Calculations with r2SCAN, run in GPAW 26.7.0, are used to find the pressure that gives CoSi (P2_13) a mean nearest-neighbour distance of 2.274 Å within 0.001 Å. The available settings are limited to 0, 4, 8 and 12 GPa, and no runs can be made at other values.

The first run, at 0 GPa, gives 2.302 Å.
The value obtained is too high. Physically, pressure usually brings the atoms closer together. The search accordingly proceeds to 8 GPa, with a result of 2.283 Å.
The last two runs, joined by a straight line, point to about 11.8 GPa. At 12 GPa, the nearest setting available, the result is 2.274 Å.
Since this is within the tolerance, the search is closed, having taken three runs in total.